## Finding the strain along [100] under uniaxial stress that gives Ba3Ti2SnO9 (Cmmm) the transverse strain we want

We run the unnamed code with r2SCAN+D3(BJ)-ATM on Ba3Ti2SnO9 (Cmmm) and change the strain along [100] under uniaxial stress until the transverse strain lands on -0.54 %, within 0.06 %. Here the calculations cover -2.4, -1.2, +1.2 and +2.4 % and no other settings.

We begin with -2.4 %, which gives 0.58 %. Right now we are too high. Here the physics helps: a crystal that is stretched in one direction usually shrinks across it. That points us to +1.2 %, which gives -0.27 %. The linear estimate from the last two runs puts the target at about +2.3 %. So we go to +2.4 %, the nearest setting we have, which gives -0.52 %. That falls inside the tolerance around the target, and we are done after three runs.